Which biaxial strain in the (110) plane gives InBN2 (P-4m2) the wanted mean nearest-neighbour distance

This exercise finds the biaxial strain in the (110) plane giving InBN2 (P-4m2) a mean nearest-neighbour distance of 1.7785 Å, within 0.0006 Å. All runs are PBEsol calculations in Quantum ESPRESSO. The calculations can be set up for the following settings and no others: -1, -0.5, 0, +0.5 and +1 %.

Starting at 0 % gives 1.7745 Å. The value so far is too low. Since stretching a crystal usually moves its atoms apart, the next run uses +1 %. It gives 1.7801 Å. The linear estimate from the last two runs is about +0.71 %. We use the closest setting, +0.5 %, and get 1.7773 Å. The target of 1.7785 Å falls between the results for +0.5 % and +1 %. These are neighbouring settings, and no setting between them is available. Neither result is close enough. The nearest is +0.5 %, with 1.7773 Å, and a straight line between the two results reaches the target at roughly +0.71 %.